The aim is to find, among 9 crystals that contain silicon, one with a density of 6.324 g/cm³ to within 0.200 g/cm³. Each candidate is calculated in turn with SevenNet-0 in SevenNet. The known mean atomic mass of all candidates is listed in the following table.

```
candidate     structure  mean atomic mass (u)
PtSi               Pnma                111.58
CaZn2Si2           Imm2                 45.40
Co2NiPdSi3Ge         Pm                 54.98
CoNi2PtSi4       P2_1/m                 60.47
Si4Ge5Pb           Imm2                 68.27
WSiC2                Cm                 58.99
Ti2CoPtSi2       P2_1/m                 67.65
ZrHfSi2O8           I-4                 37.82
CoNiPt2Si4           Pm                 77.52
```

For crystals that contain silicon, earlier results link a higher mean atomic mass to a higher density in most cases. Candidates are picked with this in mind.

First, WSiC2: the result is 8.530 g/cm³.

To bring the value down, the next candidate has a lower mean atomic mass. This is ZrHfSi2O8 at 37.82 u, giving 6.286 g/cm³.

That meets the target of 6.324 g/cm³ within the tolerance. The search ends here, after two runs.